Among 12 crystals of space group R-3m, I am looking for one with a density of 7.7 g/cm³, within 0.2 g/cm³. I calculate the density one candidate at a time with PBEsol in VASP 6.6.1.

The mean atomic mass of each candidate is already known and is listed below.

```
candidate    mean atomic mass (u)
K4BiAsCl12                     48
Hf3Ge3N8                       62
Rb2CdSeSO6                     45
SrZrN2                         52
Cs4HfGeCl12                    67
Cd4SnSe3S2                     87
Li2Ni3SbO8                     31
Ag4AsBr                        98
BaMn4O8                        37
SrCa2P2O8                      28
Pb2HN                         107
Zr2HfTi2N5                     53
```

Earlier results for crystals of space group R-3m indicate that the density tends to be higher when the mean atomic mass is higher, so I chose candidates with this in mind. I started with Rb2CdSeSO6. Its density comes out as 4.5 g/cm³. The value is too low. So the next pick is Cd4SnSe3S2, whose mean atomic mass is higher, at 87 u. It gives 6.6 g/cm³. Since the result is too low, I moved to Ag4AsBr, whose mean atomic mass is higher at 98 u. The result is 7.6 g/cm³. This crystal is the one that matches the target of 7.7 g/cm³, so the search is complete.